Using CHGNet 0.3.0 in the chgnet package, I looked for the biaxial strain in the (0001) plane that brings the volume per atom of GaAl3As4 (R3m) to 23.281 Å³, to within 0.030 Å³. I should say that runs are possible at -3, -2, -1 and 0 % and at nothing in between.

At 0 %, the first calculation gave 23.627 Å³. The value so far is too high. Since stretching a crystal usually gives it more volume, the next setting belongs on the side that corrects this, so I tried -1 %, which gives 23.470 Å³. Drawing a straight line through the last two results puts the target at roughly -2.2 %. The closest setting I could use was -2 %, and it gave 23.268 Å³. That meets the target within the tolerance, so there was no need to go further. In all, the search used three runs.